Crystals that contain tin: a search by band gap

Our task is to find, among 13 crystals that contain tin, a crystal whose band gap is 0.7 eV, within 0.1 eV. We use PBE in GPAW 26.7.0 and calculate one candidate after another. The crystal structures themselves come from an earlier relaxation with PBEsol, a separate method.

For every candidate, the mean atomic mass is known in advance:

```
candidate	structure	mean atomic mass (u)
PbSnS2	R-3m	97.51
SnS	Pnma	75.38
Zn2Sn3O8	C2/m	47.30
Si2SnO6	C222	30.10
HgSnS2	P4/mmm	95.86
In6Sn	C2/m	115.38
In3AgSn	Cm	114.21
CdSnO3	C2/m	55.82
Si6Sn5	C2/c	69.28
Zn3Sn2Te4Se	Cm	102.29
Ti2SnPb3O9	P4/mmm	65.34
GeSn3O8	Cmmm	46.40
Sr2HfSnS6	P-3m1	66.48
```

Earlier results tell us something useful about crystals that contain tin: when the mean atomic mass is higher, the band gap is mostly smaller. This guides which candidate we pick. Our first candidate, In3AgSn, gives 0.0 eV. The value is below the target. We move to a lower mean atomic mass and pick HgSnS2, with 95.86 u, which gives 0.0 eV. That is too low, so next we try a crystal with a lower mean atomic mass: SnS, whose mean atomic mass is 75.38 u. It gives 0.7 eV. We have found our crystal, so the search is finished.